## Density among crystals that contain chlorine

The question addressed here is which of 12 crystals that contain chlorine has a density of 3.59 g/cm³, within 0.09 g/cm³. The density is calculated for one candidate at a time with PBEsol in GPAW 26.7.0.

The following table lists the candidates together with their mean atomic mass, which is already known.

| candidate | structure | mean atomic mass (u) |
|---|---|---|
| Cs2ScCuCl6 | P-3m1 | 59 |
| K3Na2Cl5 | Immm | 34 |
| K2MoCl6 | Fm-3m | 43 |
| K2LiSbCl6 | Fm-3m | 42 |
| Cs4ZnCl6 | Im-3m | 74 |
| TiHClO | Pmm2 | 25 |
| CsGeI2Cl | Pmmm | 99 |
| K2AgSbCl6 | Fm-3m | 52 |
| Cs2Tl2I3Cl3 | R3m | 116 |
| Cs2Tl2Br3Cl3 | Fmm2 | 102 |
| CuAgCl2 | P-4m2 | 61 |
| Li6ZnCl8 | Fm-3m | 26 |

For crystals that contain chlorine, the mean atomic mass and the density have been found to rise together in most cases, which informs the selection of the next candidate.

The initial candidate, TiHClO, gives a value of 3.46 g/cm³. Since the value falls short of the target, the search turns to a crystal with a higher mean atomic mass, namely Li6ZnCl8 (26 u). The result is 2.46 g/cm³. Against the expectation from the rule of thumb, Li6ZnCl8 gives a value further from the target. The mean atomic mass is therefore not the sole factor, and the search proceeds. Since the value falls short of the target, the search turns to a crystal with a higher mean atomic mass, namely CuAgCl2 (61 u). The result is 4.63 g/cm³. The last two results, taken along a straight line, suggest a mean atomic mass near 44 u. Among those not yet calculated, K2MoCl6 comes closest at 43 u. Its result is 2.83 g/cm³. A linear estimate from the last two results puts the target near a mean atomic mass of 51 u. Of the candidates still available, K2AgSbCl6, at 52 u, is closest, and its calculation yields 3.02 g/cm³. This result is too low, so a crystal with a higher mean atomic mass is taken next: Cs2ScCuCl6, whose mean atomic mass is 59 u. It gives 3.63 g/cm³. The target is reached with Cs2ScCuCl6, at 3.63 g/cm³, after six runs in total.